The strain along [010] under uniaxial stress that gives B3PN2 (Cm) a chosen volume per atom

The task is to find a strain along [010] under uniaxial stress for B3PN2 (Cm). At that strain along [010] under uniaxial stress, the volume per atom should be 7.832 Å³, within 0.010 Å³. Calculations with GFN1-xTB in tblite 0.8.0 answer this. The settings at which a calculation may be performed are restricted to -2.4, -1.2, 0, +1.2 and +2.4 %.

The first run is at -2.4 %. It gives 7.687 Å³.

So far the result was too low. It is known that stretching a crystal usually gives it more volume. That pointed to -1.2 % as the next setting. The run gave 7.757 Å³.

The last two runs give a straight line. That line hits the target at roughly +0.1 %. So the next run is at 0 %. It yields 7.825 Å³.

The search ends at 0 %. The value there is 7.825 Å³, which meets the target.